### Locating a specified Young's modulus among crystals of space group I4/mmm that contain calcium

This memo records a search among 8 crystals of space group I4/mmm that contain calcium for a Young's modulus of 18.7 GPa within 1.0 GPa, calculating one candidate at a time with PBE in VASP. For each candidate, formation energy is already available from earlier calculations:

| candidate | formation energy (eV/atom) |
|---|---|
| Cs2Ca2Br5Cl | -2.1146 |
| Sr3Ca5 | 0.0190 |
| Cs2Ca2BrCl5 | -2.2732 |
| Cs5Ca2As3 | -0.5257 |
| CaGe2 | -0.3009 |
| K5Ca2P3 | -0.5241 |
| SrCa2F6 | -3.9216 |
| Sr5Ca3 | 0.0175 |

For crystals of space group I4/mmm that contain calcium, earlier results show that those with a higher formation energy mostly have a lower Young's modulus. The next candidate is chosen on this basis. First run: CaGe2, giving 46.3 GPa. The result is above the target, so the next candidate has a higher formation energy: Sr3Ca5, at 0.0190 eV/atom. It gives 18.5 GPa. Sr3Ca5 meets the target with 18.5 GPa, after two runs.